Calculations with PBEsol in Quantum ESPRESSO are used to find the pressure at which the Debye temperature of Be (hcp) comes to 1504.6 K, within 3.0 K. Runs are possible at 0, 1.5, 3, 4.5 and 6 GPa, and not at any setting in between.

The result of the first run, at 6 GPa, is 1544.6 K.

The first run used a setting at one end of the available range, and its result was too high. Only settings on one side of it remain, so the next run uses 4.5 GPa, which gives 1532.3 K.

Drawing a straight line through the two latest points puts the target at roughly 1.1 GPa. At 1.5 GPa, the nearest available setting, the result is 1506.5 K.

This is close enough to the target to fall within the tolerance, and the search finishes with three runs.

For reference, all of these runs are collected in the following table in the order they were carried out.

| pressure (GPa) | elastic Debye temperature (K) |
|---|---|
| 6 | 1544.6 |
| 4.5 | 1532.3 |
| 1.5 | 1506.5 |